The aim is to determine at which biaxial strain in the (001) plane the band gap of Ta2O5 (Pmmn) reaches 1.86 eV, within 0.01 eV. This is addressed with calculations at the PBEsol level in GPAW. The geometries were not optimized with the present method. They had been relaxed with r2SCAN in advance. Calculations are available only at 0, +1.5, +3 and +4.5 %.

At +1.5 %, the starting point, the calculation gives 1.89 eV. The value is too high, and one run alone does not indicate the direction of change. A second run at +3 % is therefore made, giving 1.86 eV. With this result inside the tolerance, the search is complete after two runs.